**CoW5 (Cmmm): setting the lattice parameter a by pressure**

We look for the pressure that gives CoW5 (Cmmm) a lattice parameter a of 3.171 Å, to within 0.001 Å. Each run is a MACE-MPA-0 calculation in MACE 0.3.16. We may pick from 0, 2.5, 5 and 7.5 GPa. No other setting can be run.

The first run, at 0 GPa, gives 3.195 Å.

Here the result is too high. It is known that pressure usually shortens the lattice parameters. Following this, we try 5 GPa. It yields 3.179 Å.

By a straight line through the last two points, the target lies at about 7.5 GPa. The run at 7.5 GPa, the nearest setting, gives 3.171 Å.

The result matches 3.171 Å within the tolerance. We stop here.